**Determination of the share of P replaced by S at which CaCd2P2 (P-3m1) attains a target maximum gap near the Fermi level**

We searched for the share of P replaced by S that brought the maximum gap near the Fermi level of CaCd2P2 (P-3m1) to 1.32 eV, within 0.04 eV, using r2SCAN calculations performed with VASP. The grid of settings comprised 0, 8.33, 16.67 and 25 % only.

A first calculation was made at 16.67 % and gave 1.11 eV. A second run was needed to determine the direction, because the value was too low. At 0 % it gave 1.34 eV. This lay close enough to the target of 1.32 eV, and the search stopped after two runs. An interpolation of the results indicated that exactly 1.32 eV would be obtained at roughly 1.45 %.